Which pressure gives ZnCu2SnO4 (P4mm) a change in volume per atom of -13.53 %, within 0.40 %? Runs with rev-vdW-DF2 in VASP settle this. We may carry out runs at 1.5, 3, 4.5 and 6 GPa and at no intermediate or additional settings.

We start at 3 GPa and obtain -8.46 %. The value is above the target. With a single run the direction is unknown, so we try 4.5 GPa, which gives -11.20 %.

Linearly, the target would lie at about 5.8 GPa. The closest setting available is 6 GPa. It gives -13.51 %. The result agrees with the target of -13.53 % within the tolerance, so no further runs are needed.